Finding the right thickness of a film with (11-20) faces for a chosen minimum direct gap in KClO3 (R3m)

For KClO3 (R3m), the aim is a minimum direct gap of 5.785 eV, within 0.010 eV. The question is what thickness of a film with (11-20) faces gets there, and r2SCAN calculations in VASP answer it. The search is confined to 8.6, 11.4, 14.3 and 17.1 Å, as these are the only settings at which runs can be made.

Starting at 11.4 Å, the calculation gives 5.888 eV. This lies above the target. A second run at 17.1 Å is needed to find the direction, and it gives 5.728 eV. Since 11.4 Å and 17.1 Å bracket the target, 14.3 Å, which lies between them, comes next. The result is 5.780 eV. This lands close enough to the target of 5.785 eV, and the search stops there.